We want to find the strain along [0001] under uniaxial stress at which BN (P-6m2) has a volume per atom of 9.157 Å³, to within 0.009 Å³, using rVV10 calculations in the unnamed plane-wave code. Calculations are available only at the following settings: 0, +0.5, +1 and +1.5 %.

Starting at +0.5 %, the result is 9.132 Å³. With the result too low, we can rely on a simple physical fact: stretching a crystal usually gives it more volume. The setting that this suggests next is +1.5 %, and it gives 9.223 Å³.

From a linear estimate based on the last two runs, the target should be reached near +0.77 %. The closest setting we can use is +1 %, and it yields 9.177 Å³. No available setting reaches the target of 9.157 Å³ within the tolerance. The neighbouring settings +0.5 % and +1 % give results on either side of the target, but both fall outside it. The closest is +1 %, with 9.177 Å³. A straight line between the two results would reach the target at about +0.78 %.